**Matching a wanted change in volume per atom within aluminium-doped crystals that contain cobalt**

We search 9 aluminium-doped crystals that contain cobalt for a change in volume per atom of 0.423 %, within 0.100 %, running PBE in GPAW 26.7.0 on a single candidate at each step.

The following table lists the distance to the site's neighbours for each candidate, taken from earlier calculations.

```
candidate  crystal structure                      defect  mean distance to neighbours (Å)
CoSi                   P2_13  Al-doped, cell of 32 atoms                            2.575
GaCo               CsCl type  Al-doped, cell of 32 atoms                            2.502
CoGe                   P2_13  Al-doped, cell of 32 atoms                            2.659
VCo2Sn               Heusler  Al-doped, cell of 32 atoms                            2.493
FeCoSi4                 R-3m  Al-doped, cell of 24 atoms                            2.527
Co4Si3Ge                  R3  Al-doped, cell of 32 atoms                            2.621
Co3O4                  Fd-3m  Al-doped, cell of 28 atoms                            1.826
Fe9Co7                 Pm-3m  Al-doped, cell of 32 atoms                            2.517
CoF2                P4_2/mnm  Al-doped, cell of 24 atoms                            1.858
```

For aluminium-doped crystals that contain cobalt, earlier results indicate that the distance to the site's neighbours and the change in volume per atom mostly rise together. The search therefore picks candidates by their distance to the site's neighbours.

For the first candidate, Al-doped GaCo, the calculation yields a change in volume per atom of −0.204 %.

To bring the result up toward the target, we choose a larger distance to the site's neighbours: Al-doped Co4Si3Ge with 2.621 Å, giving 2.168 %.

Joining the last two results by a straight line gives a distance to the site's neighbours of roughly 2.533 Å. We take Al-doped FeCoSi4 (2.527 Å), the nearest candidate left, and obtain 3.235 %.

Contrary to the rule of thumb, Al-doped FeCoSi4 lands further from the target, which shows that the distance to the site's neighbours is not the only factor. We continue. Since the value is too high, the next choice is Al-doped Fe9Co7, with a smaller distance to the site's neighbours of 2.517 Å. The calculation returns 0.360 %.

This crystal is the one the search looks for, so the search ends here.